The task is to find, among 12 crystals that contain aluminium, one with a density of states near the Fermi level of 1.405 states/eV per atom, give or take 0.030 states/eV per atom. Candidates are calculated one by one with r2SCAN in GPAW 26.7.0. The structures used here come from an earlier relaxation with LDA, a different method from the one used for the values.

The candidates and their known values of mean atomic mass are these:

| candidate | structure | mean atomic mass (u) |
|---|---|---|
| La2AlRuO6 | Fm-3m | 50.19 |
| AlGa3SbN3 | P3m1 | 49.99 |
| AlRu | P2_13 | 64.03 |
| AlGa3PN3 | P3m1 | 38.64 |
| Al3Co | Cu3Au type | 34.97 |
| Al5Co2 | C2/m | 36.11 |
| TiAlMo2 | Heusler | 66.69 |
| TiAlRu2 | Heusler | 69.25 |
| AlCo | CsCl type | 42.96 |
| ZnAl4Pt | I422 | 61.40 |
| TiAlNi2 | Heusler | 48.06 |
| Al2Ga2AsN3 | Cm | 38.79 |

For crystals that contain aluminium, past results indicate that the mean atomic mass and the density of states near the Fermi level tend to rise together. A higher mean atomic mass therefore points to a higher density of states near the Fermi level, which informs the next choice.

1. Beginning with AlGa3SbN3, we obtain a density of states near the Fermi level of 0.141 states/eV per atom.
2. That is too low, so the next candidate should have a higher mean atomic mass: TiAlMo2, with 66.69 u. It gives 1.394 states/eV per atom.

This crystal is the one the search set out to find.